# The volume per atom of Al2GaN3 (Cm) as a function of the biaxial strain in the (001) plane

Our aim is a volume per atom of 11.208 Å³ for Al2GaN3 (Cm), within 0.020 Å³, by choosing the biaxial strain in the (001) plane. We find the right setting through CHGNet 0.3.0 calculations done with the chgnet package. We are restricted here to a fixed set of settings, namely 0, +1.2, +2.4 and +3.6 %.

We begin at 0 %, which gives 10.963 Å³. We know that stretching a crystal usually gives it more volume. With the current value too low, this points to +2.4 % as the next setting, and the run there gives 11.206 Å³. Since this falls within the tolerance, the search ends after two runs.